Task: set the strain along [001] under uniaxial stress so that the volume per atom of BaSrNiAsO6 (F-43m) is 11.684 Å³, within 0.005 Å³. Method: PET-MAD-S 1.6. Program: UPET. Calculations can be done at 0, +1, +2 and +3 % and at no other setting.

First run at +3 %. Result: 11.729 Å³.

The value so far is too high. Since stretching a crystal usually gives it more volume, the next setting is +1 %. It gives 11.662 Å³.

The last two runs define a straight line. It meets the target near +1.7 %. The closest setting is +2 %, which gives 11.687 Å³.

This lies within the tolerance. The search is complete after three runs.